One at a time, 13 films with (110) faces are calculated with PBEsol in the unnamed code until one has an ionisation energy of 4.4 eV, within 0.2 eV. Earlier calculations give the mean nearest-neighbour distance of each candidate:

```
candidate      crystal structure                     film  mean nearest-neighbour distance (Å)
Ga5As2P3(110)                  –  10 Å, As at the surface                                2.348
Mg3Zn2O5(110)             I4/mmm                    8.5 Å                                2.098
K2SiF6(110)                Fm-3m                    5.7 Å                                1.918
CdF2(110)               fluorite                   21.0 Å                                2.306
WSiO4(110)                I4_1md                    8.7 Å                                1.738
CaS(110)               rock salt                   10.0 Å                                2.747
GaAlN2(110)               P4/mmm                    8.3 Å                                2.042
BaSe(110)              rock salt                    6.9 Å                                3.207
NiMoO4(110)                 Cmcm                    4.7 Å                                1.839
PtSnTe4(110)                Imma                   11.4 Å                                2.689
AlGa2N3(110)                   –  10 Å, Al at the surface                                1.877
SnSeS(110)                  Imma                    5.3 Å                                2.519
K2O(110)            antifluorite                    6.7 Å                                2.662
```

The choice is guided by earlier results for films with (110) faces: where the mean nearest-neighbour distance is larger, values of ionisation energy are mostly lower.

Calculated first, Mg3Zn2O5(110) gives 5.0 eV. This is above the target. A candidate with a larger mean nearest-neighbour distance should help, and Ga5As2P3(110) has one, at 2.348 Å. Its result is 5.0 eV. This is more than the target, which points toward a larger mean nearest-neighbour distance. SnSeS(110), with 2.519 Å, gives 5.7 eV. Moving to SnSeS(110) took the result away from the target, so the mean nearest-neighbour distance is only a rough guide. The search goes on. To bring the result down, CaS(110) was tried, having a larger mean nearest-neighbour distance of 2.747 Å. It gives 4.3 eV. This crystal is the one looked for, found after four runs.